Among 12 crystals that contain vanadium, one with a Debye temperature of 482.60 K, within 20.00 K, is to be found. Candidates are calculated one by one with PBEsol in the unnamed plane-wave code. We start from known values. The mean nearest-neighbour distance of each candidate has been calculated before, and the table shows the results.

```
candidate  structure  mean nearest-neighbour distance (Å)
VW2MoC4         Pmm2                               2.1588
HfVMoC2          R3m                               2.1134
Sr3VO4         Pm-3m                               2.4682
V3WSi2C2        P3m1                               2.1616
VAl2Mo5        P-4m2                               2.5077
V6SnSb          Pm-3                               2.4752
ScVN2           R-3m                               2.0970
V2Ru3Ge2         R3m                               2.4733
V6CoRh          Pm-3                               2.3670
HfNb2VN4       P-6m2                               2.1539
Nb5VNi2        P-4m2                               2.5394
Ti2VCN2         I4mm                               2.0596
```

For crystals that contain vanadium, earlier results suggest that the Debye temperature tends to be lower when the mean nearest-neighbour distance is larger. We let this guide the search. A calculation for HfVMoC2 comes first and yields 550.53 K. Since the value is too high, we look for a larger mean nearest-neighbour distance. V3WSi2C2, at 2.1616 Å, gives 590.95 K. Here the guide fails, since V3WSi2C2 moved away from the target. The mean nearest-neighbour distance is only part of the story, so we keep searching. Since the value is too high, we look for a larger mean nearest-neighbour distance. V6CoRh, at 2.3670 Å, gives 552.64 K. The result is above the target. The next candidate should have a larger mean nearest-neighbour distance, so we take Sr3VO4 (2.4682 Å) and obtain 475.99 K. Since this crystal meets the target, the search is finished after four runs.